Among 12 crystals that contain tin, we seek one whose minimum direct gap is 2.1 eV, to within 0.1 eV. Runs in SIESTA with PBEsol+D3 give the minimum direct gap candidate by candidate. A prior relaxation with r2SCAN supplies the structures used here. The following list shows the mean atomic mass, known for all candidates.

| candidate | mean atomic mass (u) |
|---|---|
| K2SnCl6 (Fm-3m) | 45.51 |
| MgSnO2 (Pmmn) | 43.75 |
| K2SnBr6 (Fm-3m) | 75.15 |
| SiGe2SnO8 (C2/m) | 35.00 |
| RbSn2P3O12 (R-3) | 33.77 |
| ZnAg2SnS4 (Ama2) | 66.01 |
| SnSiO4 (P2) | 35.13 |
| SiGeSn2O8 (Pmmm) | 38.84 |
| RbSn2Sb3O12 (R-3) | 48.90 |
| RbSn2As3O12 (R-3) | 41.09 |
| MgAg2SnS4 (Ama2) | 60.87 |
| ZnSnO2 (Pmmn) | 54.02 |

For crystals that contain tin, earlier results link a higher mean atomic mass to a smaller minimum direct gap in most cases. The search uses this to pick candidates. The search begins with MgAg2SnS4, whose minimum direct gap is 0.5 eV. Since the value is too low, we choose SnSiO4, whose mean atomic mass is lower at 35.13 u. Its result is 2.1 eV. This is the crystal sought. The search takes two runs in all.